At what biaxial strain in the (0001) plane does the effective electron mass of Na3LiS4 (P-3m1) come to 0.66 mₑ? A result within 0.02 mₑ is accepted, and each run is made with vdW-DF-cx in VASP. Before the values were computed, the structures were relaxed with LDA. The settings at which a calculation may be performed are restricted to -2.4, -1.2, 0, +1.2 and +2.4 %.

At +1.2 %, the calculation yields 0.79 mₑ. The value exceeds the target, but one run does not show which way to go. A further run at -1.2 % is made, and 0.59 mₑ is obtained. A straight line through the last two runs reaches the target at about -0.4 %. The nearest available setting is 0 %, which gives 0.66 mₑ. The required value, 0.66 mₑ, is reproduced within the tolerance, and the search is concluded.

The table below lists the runs described above, in the order in which they were performed.

| strain (%) | electron mass (mₑ) |
|---|---|
| 1.2 | 0.79 |
| -1.2 | 0.59 |
| 0 | 0.66 |